Which of these 9 point defects in crystals that contain platinum reaches a change in volume per atom of -1.048 %? A miss of up to 0.100 % is allowed. We compute the change in volume per atom of one candidate after another, using r2SCAN+D3(BJ) in the unnamed code.

From earlier calculations we have the distance to the site's neighbours of all candidates. The table lists them.

| candidate | crystal structure | defect | mean distance to neighbours (Å) |
|---|---|---|---|
| TiPt2SnSe8 | P3m1 | Ga-doped, cell of 48 atoms | 2.5952 |
| PtS2 | CdI2 type | 11.1% V | 2.3992 |
| Al4CuPt | R-3m | Cd-doped, cell of 24 atoms | 2.6200 |
| Pt3SnSe6S2 | P3m1 | P-doped, cell of 48 atoms | 2.3856 |
| Pt4Te7S | P3m1 | Br-doped, cell of 36 atoms | 2.7470 |
| TiPt3Se7S | Pm | Cl-doped, cell of 24 atoms | 2.5442 |
| PtSnSeS3 | P3m1 | As-doped, −0.8% biaxial strain in the (0001) plane, cell of 24 atoms | 2.6928 |
| PtTe2 | CdI2 type | As-doped, cell of 27 atoms | 2.5711 |
| Hf2PtS6 | P-3m1 | I-doped, cell of 36 atoms | 2.9264 |

We use a rule from earlier results for point defects in crystals that contain platinum. A larger distance to the site's neighbours usually comes with a larger change in volume per atom. This guides the choice.

The first candidate is Br-doped Pt4Te7S. Its change in volume per atom comes out at 0.182 %. That is too high. So we pick a crystal with a smaller distance to the site's neighbours: Cd-doped Al4CuPt, whose distance to the site's neighbours is 2.6200 Å. It gives 1.728 %. Cd-doped Al4CuPt does not follow the rule of thumb. Its result is further from the target. Other things besides the distance to the site's neighbours matter, so we press on. A smaller distance to the site's neighbours should bring the value down. So we try P-doped Pt3SnSe6S2, at 2.3856 Å. The result is -1.111 %. That is the crystal we wanted. It took three runs.